Finding a crystal with a given minimum direct gap among crystals that contain lanthanum

Among 9 crystals that contain lanthanum, one with a minimum direct gap of 1.36 eV to within 0.20 eV was sought. Candidates were calculated one at a time with revPBE in FLEUR MaX-R8.1. Structural relaxation had been carried out separately with PBEsol, prior to the calculations reported here.

The table that follows gives the mean atomic mass of each candidate, known in advance.

```
candidate          mean atomic mass (u)
LaOF (P4/nmm)                     57.97
LaYO3 (P3m1)                      55.16
La2ScGaO6 (Fm-3m)                 48.85
La2ScInO6 (Fm-3m)                 53.36
LaScO3 (P6_3/mmc)                 46.37
La2ScBiO6 (Fm-3m)                 62.77
LaSF (P4/nmm)                     63.32
LaTeF (P4/nmm)                    95.17
LaYAl2O6 (R32)                    37.78
```

For crystals that contain lanthanum, earlier results indicate that the minimum direct gap is mostly smaller where the mean atomic mass is higher. This relation was used to choose candidates.

Calculation starts with La2ScInO6, which gives 2.78 eV.

The value lies above the target. The search therefore moves to LaSF, whose mean atomic mass of 63.32 u is higher, and obtains 1.46 eV.

The search thus ends with this crystal, which meets the target within the tolerance.